## A crystal with a given minimum direct gap among crystals with the cubic perovskite structure

Goal: a minimum direct gap of 4.2 eV ± 0.1 eV among 12 crystals with the cubic perovskite structure. Candidates are calculated one by one (HSE06@PBE, GPAW). The geometries come from an earlier relaxation with LDA. The table gives the known mean atomic mass for every candidate.

| candidate | mean atomic mass (u) |
|---|---|
| CaHfO3 | 53 |
| HfPbO3 | 87 |
| PbZrO3 | 69 |
| ZrGeO3 | 42 |
| CsPbI3 | 144 |
| SrSnO3 | 51 |
| CsPbF3 | 79 |
| CsPbBr3 | 116 |
| LaAlO3 | 43 |
| BaZrO3 | 55 |
| CaSnO3 | 41 |
| NaTaO3 | 50 |

Among crystals with the cubic perovskite structure, a higher mean atomic mass has mostly gone with a smaller minimum direct gap in earlier results, and the choice follows this.

1. BaZrO3 comes first and yields 5.3 eV.
2. The result is too high. CsPbF3, with the higher mean atomic mass of 79 u, follows and gives 3.3 eV.
3. By a straight line through the last two results, the target lies at a mean atomic mass of about 68 u, so PbZrO3 (69 u) is next: 3.5 eV.

No remaining candidate lies in the required mean atomic mass window of 55 u to 69 u, which follows from the results and the rule that guided the search. The search therefore stops here, after three runs. Closest was PbZrO3, at 3.5 eV.